The question is at which biaxial strain in the (11-20) plane the density of MgGaAu (P-62m) reaches 9.33 g/cm³, within 0.02 g/cm³. Calculations with r2SCAN in VASP 6.6.1 are used to answer it. Calculations could be carried out only at the following settings: -2, -1, 0, +1 and +2 %.

The first run, at +1 %, gave 9.02 g/cm³. The present result is too low, and because stretching a crystal usually lowers its density, the appropriate side of the range is clear. The next run, at 0 %, returned 9.14 g/cm³.

A straight line through the last two runs reaches the target at about -1.6 %. The nearest available setting, -2 %, gave 9.33 g/cm³. This result falls within the accepted tolerance around the target of 9.33 g/cm³. No further setting was tested.